Finding the biaxial strain in the (001) plane that gives Hf3TiC4 (Pmmm) its target volume per atom

We want the biaxial strain in the (001) plane at which the volume per atom of Hf3TiC4 (Pmmm) comes to 11.561 Å³, give or take 0.030 Å³. Calculations with PET-OMAD-S in UPET should tell us. For this study, runs are limited to -2, -1, 0, +1 and +2 %, with nothing in between.

We start at 0 % and get 11.715 Å³. So far the result is too high. We know that stretching a crystal usually gives it more volume, so that points to -1 % as the next setting. It gives 11.551 Å³. Close enough to the target of 11.561 Å³, so we are done after two runs.